Search over strain along [0001] under uniaxial stress for a chosen mean nearest-neighbour distance of SiC (P6_3mc)

At which strain along [0001] under uniaxial stress does the mean nearest-neighbour distance of SiC (P6_3mc) come to 1.8897 Å, within 0.0010 Å? This was answered with PET-MAD-S 1.6 calculations in UPET. Runs were possible only at -1.5, 0, +1.5 and +3 %.

Run 1 was made at 0 % and gave 1.8862 Å. It is known that stretching a crystal usually moves its atoms apart. Because the current value was too low, +3 % was chosen next. It gave 1.8929 Å.

From a straight line through the last two points, the target lay at about +1.6 %. A run at the nearest available setting, +1.5 %, returned 1.8897 Å. As this lay within the tolerance, the search stopped here, having used three runs.